Search among crystals of space group P4_2/mnm that contain oxygen for a given Debye temperature

Which of 14 crystals of space group P4_2/mnm that contain oxygen has a Debye temperature of 748.0 K, within 20.0 K? Candidates are calculated one at a time with MACE-MPA-0 in MACE. The mean atomic mass of each candidate is already known:

```
candidate	mean atomic mass (u)
CdBi2O6	70
HfO2	70
NbO2	42
ZnO	41
Ti2Sn3O10	41
SnO2	50
CaBi2O6	62
TiO2	27
CaTa2O6	55
Ta2ZnO6	58
GeO2	35
Ni2TeO6	38
Be3B2O6	13
Al2TeO6	31
```

In earlier results on crystals of space group P4_2/mnm that contain oxygen, mean atomic masses and Debye temperatures mostly move in opposite directions, a higher mean atomic mass going with a lower Debye temperature. The search relies on this.

1. First, Ni2TeO6 is calculated. Its Debye temperature is 501.9 K.
2. Next, with a lower mean atomic mass: Be3B2O6 (13 u), giving 1021.0 K.
3. From a straight line through the last two runs, the target lies near a mean atomic mass of 26 u. TiO2 (27 u) is nearest among the rest and gives 753.4 K.

The search stops here, since this crystal matches 748.0 K.